A search is made among 13 crystals that contain tin for a transverse speed of sound of 3.3 km/s, within 0.1 km/s. One candidate at a time is calculated, with SevenNet-l3i5 in SevenNet 0.13.0. The candidates and their mean nearest-neighbour distance, taken from earlier calculations:

| candidate | structure | mean nearest-neighbour distance (Å) |
|---|---|---|
| Si6Ge5Sn | P31m | 2.438 |
| SnS2O6 | Pa-3 | 1.613 |
| Ag7AuSn | Imm2 | 2.899 |
| Zr2GeSnO8 | Immm | 2.001 |
| Ag2Au6Sn | Imm2 | 2.938 |
| Cu6AuSn | P4/mmm | 2.686 |
| Mn2FeSn | Ama2 | 2.503 |
| Sr2CaSn3O9 | P4/mmm | 2.213 |
| Si6SnC | P-42m | 2.142 |
| Mg2Sn2SeS3 | Cm | 2.618 |
| Cu2AgAuSn4 | P3m1 | 2.682 |
| Si5Ge6Sn | C2 | 2.440 |
| MgSnN2 | P3m1 | 2.072 |

The choice was guided by earlier results for crystals that contain tin: where the mean nearest-neighbour distance is larger, the transverse speed of sound is mostly lower.

First candidate: Ag7AuSn. Result: 1.1 km/s. Too low. Next comes MgSnN2, whose mean nearest-neighbour distance is smaller (2.072 Å). Result: 3.3 km/s. The target of 3.3 km/s is met by this crystal. The search is complete after two runs.